**Matching a required Fermi velocity across crystals of the NiAs type**

Using r2SCAN in the unnamed code, we calculated the Fermi velocity for one candidate at a time in order to find which of 11 crystals of the NiAs type reaches 8.351 ×10⁵ m/s within 0.200 ×10⁵ m/s. Below, the candidates are listed together with their previously known mean atomic mass.

```
candidate,mean atomic mass (u)
CoAs,66.9
IrPb,199.7
AlSb,74.4
WP,107.4
VAs,62.9
InBi,161.9
CdAs,93.7
TiGe,60.2
ZrS,61.6
TiSi,38.0
CrTe,89.8
```

For crystals of the NiAs type, previous calculations indicate that those with a higher mean atomic mass mostly also have a higher Fermi velocity, and the next candidate was chosen on this basis.

1. The initial candidate was WP, whose Fermi velocity came out at 7.228 ×10⁵ m/s.
2. To raise the value, a candidate with a higher mean atomic mass was selected. InBi, with 161.9 u, gave 8.321 ×10⁵ m/s.

This crystal thus satisfies the target of 8.351 ×10⁵ m/s and concludes the search.